Among 12 crystals that contain nickel, which one has a basal-plane phonon-limited resistivity at 300 K of 9.0 μΩ cm, within 0.5 μΩ cm? Calculations with PBEsol in the unnamed code check one candidate at a time.

The Drude plasma energy of every candidate is known from earlier calculations. Here they are.

<table>
<tr><th>candidate</th><th>Drude plasma energy (eV)</th></tr>
<tr><td>AlNiAg (I4mm)</td><td>6.64</td></tr>
<tr><td>TaNiGe (P6_3mc)</td><td>2.72</td></tr>
<tr><td>Al3NiRhIr (P4mm)</td><td>4.80</td></tr>
<tr><td>TiAl2Ni (P4/mmm)</td><td>4.31</td></tr>
<tr><td>TiAl3Ni2 (P4/mmm)</td><td>4.34</td></tr>
<tr><td>AlNi (R-3m)</td><td>6.36</td></tr>
<tr><td>NiCu2Ag (P4/mmm)</td><td>5.92</td></tr>
<tr><td>In2Ni3Sn (P6/mmm)</td><td>5.01</td></tr>
<tr><td>ZnNi (P4/mmm)</td><td>6.40</td></tr>
<tr><td>In2Ni (I4/mcm)</td><td>6.45</td></tr>
<tr><td>InNiAu2 (I-4m2)</td><td>6.29</td></tr>
<tr><td>InNiAu2 (P4/mmm)</td><td>5.87</td></tr>
</table>

Among crystals that contain nickel, earlier results link Drude plasma energy and basal-plane phonon-limited resistivity at 300 K. A higher Drude plasma energy mostly means a lower basal-plane phonon-limited resistivity at 300 K. We pick candidates on that basis.

TaNiGe is calculated first. Its basal-plane phonon-limited resistivity at 300 K is 148.2 μΩ cm.

Too high. Next is AlNiAg, whose Drude plasma energy is higher (6.64 eV). The result is 7.1 μΩ cm.

From the last two results, a straight line points to a Drude plasma energy near 6.59 eV. In2Ni is nearest among the rest, at 6.45 eV. It gives 8.8 μΩ cm.

This is the crystal we were looking for.